The question here: at what biaxial strain in the (010) plane does the volume per atom of ZrO2 (P2_1/c) reach 11.998 Å³, within 0.010 Å³? We answer it with PBE calculations in SIESTA 5.4.2. In this set of calculations, runs are possible at -1.5, -1, -0.5 and 0 % and nowhere in between.

Our first calculation is at 0 %, and it gives 12.074 Å³. So far the result is too high. We know that stretching a crystal usually gives it more volume. That points us to -0.5 %, and this run gives 12.005 Å³. The run at -0.5 % gives 12.005 Å³, close enough to 11.998 Å³, and we stop after two runs.